It is to be determined at which biaxial strain in the (001) plane an in-plane stress of 3.16 GPa ± 0.60 GPa is obtained for ZrTiWSi6 (P2). PBEsol calculations are run in VASP 6.6.1 for this. No settings other than -1.5, -0.75, +0.75 and +1.5 % are accessible for the runs.

First, +1.5 % is tried. This gives 6.07 GPa.

Because more stretching needs more tensile stress, a value that is too high indicates on which side the next setting should lie. The setting -0.75 % was taken and yielded -3.34 GPa.

Linear estimation from the last two runs points to about +0.80 %, so +0.75 % is used as the nearest setting. This yields 3.15 GPa.

The result lies close enough to the target, and no further runs are needed. In total, three runs were made.